The aim is to identify one of 8 crystals of space group I-4m2 that contain phosphorus with a Young's modulus of 60.4 GPa, accurate to 2.0 GPa, and r2SCAN calculations in the unnamed code are carried out candidate by candidate. Earlier calculations provide the formation energy for every candidate, as summarised below.

```
candidate  formation energy (eV/atom)
Ga3As2P                         -0.47
In3Sb2P                         -0.23
In3SbP2                         -0.27
Sc2AsPO8                        -2.82
In3AsP2                         -0.38
Al3As2P                         -0.67
Ga2CuPSe2                       -0.55
Ga2CuPS2                        -0.64
```

The choice of candidates was guided by earlier results for crystals of space group I-4m2 that contain phosphorus, in which a higher formation energy is mostly accompanied by a lower Young's modulus.

Calculated first, Ga3As2P has a Young's modulus of 125.2 GPa.

Because the last value is too high, In3SbP2 is chosen next for its higher formation energy of -0.27 eV/atom, yielding 74.2 GPa.

The value lies above the target, which points to a candidate whose formation energy is higher. For In3Sb2P, with -0.23 eV/atom, the result is 61.7 GPa.

As this result meets the target within the tolerance, this crystal is the one being looked for, and the search was complete after three runs.